The task is to find, among 13 crystals that contain iodine, a crystal whose effective hole mass is 0.85 mₑ to within 0.02 mₑ. Each candidate is calculated in turn with PBE+D3(BJ), using Quantum ESPRESSO.

The following table shows the band gap for each candidate, as obtained in earlier calculations.

| candidate | band gap (eV) |
|---|---|
| SbAsI6 (R3) | 1.870 |
| SbI3 (R-3) | 2.002 |
| CsI (rock salt) | 3.993 |
| Cu2ICl (P4mm) | 0.940 |
| CaPb2I6 (P3m1) | 2.341 |
| Sb2Te2ICl (P3m1) | 0.597 |
| Bi2IBr (Cm) | 0.408 |
| KI (rock salt) | 4.026 |
| Bi2S2ICl (Pmn2_1) | 1.722 |
| CdHgI2Br2 (Pmm2) | 1.396 |
| Pb2I3Br (P3m1) | 2.213 |
| Bi2I3Br3 (Cm) | 2.297 |
| NaI (rock salt) | 3.779 |

Since earlier results for crystals that contain iodine show that those with a larger band gap mostly have a larger effective hole mass, we let the band gap guide our choice.

The calculation for SbI3, our first candidate, yields 1.16 mₑ. Too high. A crystal with a smaller band gap should bring us closer, so we try Bi2IBr with 0.408 eV, which gives 0.52 mₑ. A straight line through the last two results puts the target at a band gap of about 1.230 eV. Nearest remaining: CdHgI2Br2 (1.396 eV), which gives 0.65 mₑ. The result lies below the target. Following the rule of thumb, we pick a crystal whose band gap is larger, namely SbAsI6 (1.870 eV), and obtain 0.90 mₑ. A straight line through the last two results puts the target at a band gap of about 1.775 eV. Of the candidates left, Bi2S2ICl is closest, at 1.722 eV. It gives 0.86 mₑ. This matches the target of 0.85 mₑ, so the search stops after five runs.